## The pressure at which RuMoN2 (P3m1) reaches the lattice parameter a I was after

My question here is simple: what pressure brings the lattice parameter a of RuMoN2 (P3m1) to 2.824 Å, give or take 0.004 Å? To find out, I ran PET-OMAD-S calculations in UPET. I could only run the calculations at 0, 5, 10, 15 and 20 GPa, so the answer has to come from those settings.

I began with 20 GPa, which gives 2.777 Å. So far the value was too low. It is well established that pressure usually shortens the lattice parameters, so the next setting to try was 15 GPa, and it gave 2.791 Å. A straight line through the last two runs reaches the target at about 3.2 GPa. The nearest setting available is 5 GPa, and it gives 2.827 Å. This is within the tolerance, so the search is over.

Here is the full record of those runs, in the order they were made.

```json
[
  {"pressure (GPa)": 20, "a (Å)": 2.777},
  {"pressure (GPa)": 15, "a (Å)": 2.791},
  {"pressure (GPa)": 5, "a (Å)": 2.827}
]
```